Search among films with (11-20) faces for a set net spin moment per atom

Which of these 10 films with (11-20) faces has a net spin moment per atom of 1.421 μB, within 0.060 μB? We calculate the net spin moment per atom one candidate at a time, using PBEsol in VASP 6.6.1.

Earlier runs already give the mean nearest-neighbour distance for all candidates. See the table.

```
candidate         crystal structure                    film  mean nearest-neighbour distance (Å)
LaGdO3(11-20)                  P3m1                   3.8 Å                                2.174
MgFeO2(11-20)                  R-3m                   7.4 Å                                2.018
Cr3Mo2B10(11-20)                  –  7 Å, Mo at the surface                                1.863
CrSe(11-20)               NiAs type                   5.5 Å                                2.478
TiN(11-20)                        –  7 Å, Ti at the surface                                2.015
Cr3Te2Se(11-20)               P-6m2                   5.7 Å                                2.621
CoW(11-20)                  WC type                   8.1 Å                                2.465
EuZn2AsP(11-20)                P3m1                   8.2 Å                                2.500
VC(11-20)                   WC type                   8.4 Å                                2.001
CoCu(11-20)                    R-3m                   6.1 Å                                2.368
```

In earlier results for films with (11-20) faces, mean nearest-neighbour distance and net spin moment per atom mostly rise together. A larger mean nearest-neighbour distance points to a larger net spin moment per atom. The next candidate is picked on that basis. The first run is on TiN(11-20). It gives 0.103 μB. Too low. We choose EuZn2AsP(11-20), with a larger mean nearest-neighbour distance of 2.500 Å. It gives 1.400 μB. The target was 1.421 μB. This crystal meets it, so the search stops.